The task: among 14 crystals of space group R-3m, find one with a longitudinal speed of sound of 7.602 km/s, within 0.100 km/s. Each candidate takes a MACE-MPA-0 calculation in MACE, run one after another.

The table below lists the volume per atom of every candidate, taken from earlier calculations.

\begin{tabular}{lr}
\hline
candidate & volume per atom (Å³) \\
\hline
NiAg & 14.530 \\
Cu3AgO2 & 14.540 \\
MgZr4O8 & 14.074 \\
Co4AgPd3 & 13.729 \\
Tl2CdSe2O6 & 17.916 \\
TaVSi2 & 15.077 \\
ScAl3Cu2O8 & 10.291 \\
SrMgS2 & 22.548 \\
CsCrS2 & 22.911 \\
Hf5C4N & 12.368 \\
BaCaC2O6 & 14.668 \\
Hf3Ge3N8 & 11.871 \\
Al4Ga3Tl & 19.118 \\
Pb5SeS4 & 27.844 \\
\hline
\end{tabular}

Among crystals of space group R-3m, a larger volume per atom mostly goes with a lower longitudinal speed of sound, according to earlier results. This helps us choose.

We start with Hf3Ge3N8. Its longitudinal speed of sound comes out as 6.441 km/s.

Too low. We pick a crystal with a smaller volume per atom, ScAl3Cu2O8 (10.291 Å³), and get 7.622 km/s.

That matches 7.602 km/s closely enough, and we have found our crystal.